To find the biaxial strain in the (0001) plane at which Zn2Cd2Te3Se (R3m) has a band gap of 0.413 eV within 0.007 eV, runs at several settings are calculated with PBE in SIESTA. Calculations are available only at -3.6, -2.4, -1.2 and 0 %.

The calculation at 0 %, the first in the series, gives 0.564 eV. The search began at the end of the range of settings, where the result came out too high. This leaves settings on one side only. With -2.4 % the calculation gives 0.483 eV. A linear estimate from the two latest runs gives about -4.5 %. Running at -3.6 %, the closest available setting, yields 0.414 eV. This meets the target of 0.413 eV within the tolerance, which ends the search.